We sought the isotropic strain at which the pressure of BP (zinc blende) reached 32 GPa to within 2 GPa, using r2SCAN calculations in the unnamed plane-wave code. The available runs covered -4.73, +0.93, +2.52 and +3.28 % and no other settings.

At +3.28 %, the first result was -14 GPa.

So far the value had been too low. As compressing the lattice raises the pressure, the search continued at +2.52 %, where the result was -11 GPa.

The previous step fell short, so +0.93 %, further along, came next. It gave -4 GPa.

The last step went the right way but not far enough, so the next run was at -4.73 %. It gave 32 GPa.

This met the target of 32 GPa within the tolerance after four runs in total.